I want the strain along [1-100] under uniaxial stress at which MnNiGe (P6_3/mmc) has a transverse strain of 0.477 %, to within 0.090 %. To find it, I run PBE calculations in VASP 6.6.1. Runs are only possible at -3, -1.5, +1.5 and +3 %.

Starting at +3 %, I get -0.864 %.

So far the value is too low. From physics, a crystal that is stretched in one direction usually shrinks across it. I therefore continue with -1.5 %, and the result is 0.427 %.

This satisfies the tolerance, so no further run is needed.